Finding the pressure that gives Ti2MoN3 (Immm) the density we want

Here is how I looked for the pressure that brings the density of Ti2MoN3 (Immm) to 6.598 g/cm³, within 0.010 g/cm³. All runs used PBE in CP2K. Only 0, 4, 8 and 12 GPa are available as settings for these runs.

Starting at 4 GPa, the calculation gave 6.683 g/cm³. With the current value too high, and given that pressure raises the density, the sensible next step was 0 GPa. It produced 6.595 g/cm³. That was close enough, so the search ended after two runs. Exactly 6.598 g/cm³ should lie at about 0.14 GPa, interpolating between the runs.